The task is to find, among 8 crystals of two elements, one with a transverse speed of sound of 3.63 km/s (within 0.08 km/s). Candidates are calculated one by one using MACE-MPA-0 in MACE.

We have the mean nearest-neighbour distance for all candidates from earlier calculations. They are listed here.

| candidate | mean nearest-neighbour distance (Å) |
|---|---|
| CuRu (P3m1) | 2.610 |
| WSi2 (I4/mmm) | 2.618 |
| Ta3Nb (Fm-3m) | 2.873 |
| BaS (rock salt) | 3.232 |
| NiRh2 (P-3m1) | 2.594 |
| BP (wurtzite) | 1.970 |
| VZn3 (Cu3Au type) | 2.708 |
| ScAs (rock salt) | 2.746 |

Among crystals of two elements, a larger mean nearest-neighbour distance has mostly gone with a lower transverse speed of sound in earlier results. That guides the choice here.

For VZn3, the first candidate, the calculation gives 3.00 km/s. The value falls short, so we pick NiRh2, with a smaller mean nearest-neighbour distance of 2.594 Å. Its result is 3.31 km/s. That is below the target. A crystal with a smaller mean nearest-neighbour distance should help, so BP (1.970 Å) is next, giving 5.88 km/s. The search stops here without a match. Going by the results so far and the rule behind the search, the crystal we want should have a mean nearest-neighbour distance between 1.970 Å and 2.594 Å, but none of the untried candidates falls in that range. The closest result was for NiRh2, at 3.31 km/s.